Using GPAW 26.7.0 with PBEsol, 10 crystals of space group P2_1/c are screened one at a time for a formation energy of -1.9419 eV/atom, within 0.1000 eV/atom.

From earlier calculations, the volume per atom of each candidate is:

| candidate | volume per atom (Å³) |
|---|---|
| NaBS2 | 24.90 |
| CoCuTe4 | 21.33 |
| K2SnCl6 | 27.73 |
| IrRuSe4 | 17.58 |
| BiPO4 | 12.35 |
| HfO2 | 11.46 |
| NiIrGe2 | 14.28 |
| HfGeO4 | 10.96 |
| TiMnS4 | 15.56 |
| CdP4 | 20.07 |

Among crystals of space group P2_1/c, a larger volume per atom has mostly gone with a higher formation energy in earlier results, and the search uses this as a guide.

First up is HfGeO4, at -2.5625 eV/atom.

With the result too low, the search moves to NiIrGe2, whose volume per atom is 14.28 Å³, a larger value. It yields -0.3730 eV/atom.

Linear estimate from the last two results: a volume per atom of about 11.90 Å³. The closest candidate left is HfO2, at 11.46 Å³, which yields -3.5651 eV/atom.

The next choice follows a straight line through the last two results, which reaches the target at a volume per atom near 12.89 Å³. Nearest remaining is BiPO4 (12.35 Å³), with -1.9680 eV/atom.

That matches the target of -1.9419 eV/atom, and the search ends after four runs.